Aim: the biaxial strain in the (010) plane that brings the density of Hf2TiMoSi2 (P2_1/m) to 9.30 g/cm³, within 0.02 g/cm³. Method: MACE-MPA-0 in MACE. My calculations are restricted to the settings -2.4, -1.2, 0, +1.2 and +2.4 %, so I cannot evaluate any value in between.

I start at +1.2 %. The result is 9.11 g/cm³. The last run left the value too low. Given that stretching a crystal usually lowers its density, the next setting should be 0 %. With it I get 9.21 g/cm³. From a straight line through the last two results, I expect the target near -1.1 %. At -1.2 %, the nearest setting I can use, the result is 9.30 g/cm³. With this the target is met, and I close the search after three runs.